## Screening crystals of three elements for a target mean nearest-neighbour distance

We have 9 crystals of three elements and want the one with a mean nearest-neighbour distance of 2.2395 Å, allowing 0.0300 Å. The mean nearest-neighbour distance is calculated with PET-OMAD-S+D3(BJ) in UPET 0.3.1 for one candidate at a time.

We already know the mean atomic mass of all candidates. They are listed below.

```
candidate  structure  mean atomic mass (u)
Al2InP3         P3m1                    44
YAl4N5          I4/m                    27
AlGa2Sb3      C222_1                    89
AlIn3N4         Pmm2                    53
TiSi3C4          R3m                    23
In8Se5S3          Cm                    88
Bi2S2O        P4/nmm                   100
Al3InN4         Pmm2                    31
ZnHgSe2       P6_3mc                   106
```

Earlier results tell us something useful here: among crystals of three elements, the mean nearest-neighbour distance is mostly larger when the mean atomic mass is higher. The choice of candidates follows this trend. First we calculate Al3InN4 and obtain 1.9139 Å. The value is too low, so we choose AlIn3N4, which has a higher mean atomic mass of 53 u. The calculation gives 2.0130 Å. Too low. Next is In8Se5S3, whose mean atomic mass is higher, at 88 u. Its result is 2.5603 Å. The search ends here without a hit. The rule that guided it, combined with what we computed, points to a mean atomic mass somewhere from 53 u to 88 u. There is no untried candidate in that interval, so we stop. For the record, the closest result was the one for AlIn3N4, at 2.0130 Å.